The question is which of 12 crystals that contain tin reaches a density of 8.37 g/cm³, within 0.30 g/cm³. I compute the candidates one by one with revPBE in GPAW.

Each candidate's mean atomic mass is known beforehand and appears below.

| candidate | mean atomic mass (u) |
|---|---|
| SnO2 (Fd-3m) | 50.2 |
| PtSn2 (fluorite) | 144.2 |
| Cu2AgSn (F-43m) | 88.4 |
| Ge6SnPb5 (P-4m2) | 132.5 |
| HfSnO4 (P-4m2) | 60.2 |
| PtSn (NiAs type) | 156.9 |
| SnPbO3 (cubic perovskite) | 74.8 |
| HfNiSn (half-Heusler) | 118.6 |
| SiSnC2 (P-4m2) | 42.7 |
| SiSn3O8 (Cmmm) | 42.7 |
| SnO2 (rutile) | 50.2 |
| Mg3Sn (Cu3Au type) | 47.9 |

Among crystals that contain tin, those with a higher mean atomic mass have mostly shown a higher density in earlier results. I relied on this when selecting candidates.

I start with Cu2AgSn, whose density comes out at 8.68 g/cm³.

That is too high, so I take a crystal with a lower mean atomic mass next: SnPbO3, with 74.8 u. It gives 8.74 g/cm³.

Contrary to the rule of thumb, SnPbO3 took the value further from the target. The mean atomic mass clearly does not decide everything, and I go on. Since the value is above the target, I choose HfSnO4, whose mean atomic mass is lower at 60.2 u. Its result is 8.42 g/cm³.

It matches the target of 8.37 g/cm³, so the search ends with this crystal.